Goal: find the strain along [110] under uniaxial stress at which ZnO (zinc blende) has a bulk modulus of 143.6 GPa, within 0.5 GPa. We use PBEsol calculations in Quantum ESPRESSO. Values are available at -2.4, -1.2, 0, +1.2 and +2.4 %. Other settings have no entries.

First run: at +2.4 %, 142.5 GPa. The first result, from an end setting, was too low. Settings on one side are all that is left. We try +1.2 % next. The result is 144.9 GPa. The results for +1.2 % and +2.4 % lie on either side of 143.6 GPa. No setting lies between them. Neither result is within the tolerance. The best one is +2.4 %, which gives 142.5 GPa. A straight line gives about +1.9 % for the target.